Which of 14 crystals of three elements has a minimum direct gap of 2.474 eV, within 0.200 eV? To answer this, the minimum direct gap is calculated with GLLB-SC in GPAW for one candidate after another. The crystal structures had been relaxed with PBE before these calculations were run.

The table below lists the mean atomic mass of each candidate, which is already known.

<table>
<tr><th>candidate</th><th>structure</th><th>mean atomic mass (u)</th></tr>
<tr><td>Al2InN3</td><td>Cmc2_1</td><td>35.13</td></tr>
<tr><td>ZnHg2Te3</td><td>C2</td><td>141.56</td></tr>
<tr><td>TiSi5C6</td><td>P3m1</td><td>21.70</td></tr>
<tr><td>Ga2TeS2</td><td>I4_1md</td><td>66.23</td></tr>
<tr><td>MgZn3Se4</td><td>P3m1</td><td>67.04</td></tr>
<tr><td>BaCd2P2</td><td>P-3m1</td><td>84.82</td></tr>
<tr><td>ZrHf3O8</td><td>P-4m2</td><td>62.89</td></tr>
<tr><td>HfSiO4</td><td>I4_1/a</td><td>45.10</td></tr>
<tr><td>NaTaO3</td><td>R-3</td><td>50.39</td></tr>
<tr><td>GaAl3N4</td><td>Pm</td><td>25.84</td></tr>
<tr><td>Ga2InP3</td><td>Cmc2_1</td><td>57.86</td></tr>
<tr><td>BaZrO3</td><td>cubic perovskite</td><td>55.31</td></tr>
<tr><td>Al2GaP3</td><td>Cm</td><td>36.10</td></tr>
<tr><td>Cd3HgTe4</td><td>Pm</td><td>131.03</td></tr>
</table>

In earlier results for crystals of three elements, the mean atomic mass and the minimum direct gap mostly move in opposite directions, so that a higher mean atomic mass tends to mean a smaller minimum direct gap. The candidates are picked with this in mind. First, BaCd2P2 is calculated, giving 1.470 eV. The result is below the target. We therefore move to a crystal with a lower mean atomic mass, namely MgZn3Se4 (67.04 u), which gives 2.425 eV. The search ends with MgZn3Se4, whose value of 2.425 eV meets the target after two runs.